# Locating a target surface energy among films that contain indium

The question is which of 13 films that contain indium has a surface energy of 0.37 J/m², within 0.04 J/m². The surface energy is calculated with PBE in the unnamed code, one candidate at a time. The following table gives, for each candidate, the mean nearest-neighbour distance obtained in earlier calculations.

```
candidate	crystal structure	film	mean nearest-neighbour distance (Å)
InCuSe2(110)	I-42d	6.2 Å	2.43
InN(10-10)	wurtzite	6.2 Å	2.09
AlInP2(11-20)	R3m	12.1 Å	2.41
Sc3InN4(110)	P4/mmm	6.8 Å	2.21
In4AuPt(11-20)	R-3m	9.3 Å	2.79
La6MgIn(010)	Cm	5.6 Å	3.40
GaInAsN(11-20)	R3m	7.6 Å	2.10
YScInN3(010)	Imm2	9.5 Å	2.28
In2Ni3Bi2(010)	C2/m	10.4 Å	2.62
Y2Sc2InN5(100)	C2/m	9.6 Å	2.16
Al3In3Sb2AsP3(10-10)	P31m	18.9 Å	2.52
In5As2P3(010)	Cm	8.6 Å	2.58
ScInO3(11-20)	R3c	5.5 Å	2.04
```

Among films that contain indium, a larger mean nearest-neighbour distance has mostly come with a lower surface energy in earlier results, which guides the selection.

1. The search starts with ScInO3(11-20), which gives 1.21 J/m².
2. Since the result lies above the target, the next candidate should have a larger mean nearest-neighbour distance. The choice is Al3In3Sb2AsP3(10-10) (2.52 Å), giving 0.19 J/m².
3. Drawn through the last two results, a straight line meets the target at a mean nearest-neighbour distance of about 2.44 Å. Nearest among those left is InCuSe2(110), at 2.43 Å. It yields 0.30 J/m².
4. A straight line through the last two results puts the target at a mean nearest-neighbour distance of about 2.37 Å. Of the crystals left, AlInP2(11-20) comes nearest, at 2.41 Å, and gives 0.67 J/m².

The search ends here. Its guiding rule and the values found so far require a mean nearest-neighbour distance between 2.41 Å and 2.43 Å, a range that none of the untried candidates occupies. The closest value, 0.30 J/m², was found for InCuSe2(110).